The aim of this experiment is to find the biaxial strain in the (0001) plane at which ZnCdSe2 (R3m) has a mean nearest-neighbour distance of 2.5125 Å, with a tolerance of 0.0010 Å. The runs use PBEsol in VASP 6.6.1. We can perform runs at 0, +1, +2 and +3 %, but at no other settings.

Run 1 is made at 0 %. It gives 2.4908 Å.

The present result is too low, and stretching a crystal usually moves its atoms apart. This points to +2 % as the next setting. There the value comes out at 2.5052 Å.

Assuming a straight-line dependence through the last two runs, the target would be met at about +3.0 %. At +3 %, the nearest available setting, the result is 2.5125 Å.

With this the target of 2.5125 Å is met within the tolerance, and the search is complete.